The question here is which of 13 aluminium-doped crystals has a maximum gap near the Fermi level of 3.12 eV, within 0.10 eV. The maximum gap near the Fermi level is calculated one candidate at a time with PBE in VASP 6.6.1. Previous calculations have established the distance to the site's neighbours of each candidate. These values are collected here.

```
candidate  crystal structure                      defect  mean distance to neighbours (Å)
Sc5In3N8                  Cm  Al-doped, cell of 32 atoms                            2.177
BaLaGaO4          P2_12_12_1  Al-doped, cell of 28 atoms                            1.792
ZnSnO3                  C2/m  Al-doped, cell of 30 atoms                            1.989
Zn2SeS                 P-4m2  Al-doped, cell of 32 atoms                            2.319
TiSiC2                  P3m1  Al-doped, cell of 48 atoms                            2.038
MgZn4O5                   Cm  Al-doped, cell of 30 atoms                            1.811
Ga2AsP                   R3m  Al-doped, cell of 28 atoms                            2.431
Si                   diamond  Al-doped, cell of 32 atoms                            2.438
ScGaN2                  R-3m  Al-doped, cell of 28 atoms                            2.121
TiGeO4                  Pnc2  Al-doped, cell of 24 atoms                            1.936
Mg4ZnO5                 R-3m  Al-doped, cell of 40 atoms                            2.011
MgCdC2O6                 R-3  Al-doped, cell of 40 atoms                            1.725
Na2PtO3                 Fddd  Al-doped, cell of 24 atoms                            1.982
```

Since earlier results for aluminium-doped crystals show that a larger distance to the site's neighbours mostly goes with a smaller maximum gap near the Fermi level, the distance to the site's neighbours serves as a guide in this search. Starting with Al-doped Sc5In3N8, we obtain a maximum gap near the Fermi level of 1.05 eV. The result lies below the target. We therefore move to a smaller distance to the site's neighbours and calculate Al-doped MgCdC2O6 (1.725 Å), which yields 3.10 eV. It matches the target of 3.12 eV within the tolerance, and the search stops after two runs.